The band gap of Al4SbP3 (Cm) as a function of shear strain between [010] and [001]

Calculations with r2SCAN, performed in VASP 6.6.1, are used to determine the shear strain between [010] and [001] at which the band gap of Al4SbP3 (Cm) equals 0.871 eV to within 0.006 eV. Within this study, a crystal can be evaluated at 0, +1.2, +2.4 and +3.6 % only.

Starting at 0 %, one obtains 0.985 eV. The initial calculation was made at an extreme setting and produced a value above the target. This leaves only settings on one side, and the search proceeds to +2.4 %, for which the result is 0.923 eV. According to a linear estimate based on the last two runs, the target should be met at about +4.4 %. At +3.6 %, the nearest setting that can be used, the result is 0.869 eV. This value satisfies the tolerance, and the search therefore ends.

The runs described above are listed below in the order in which they were carried out.

| strain (%) | band gap (eV) |
|---|---|
| 0 | 0.985 |
| 2.4 | 0.923 |
| 3.6 | 0.869 |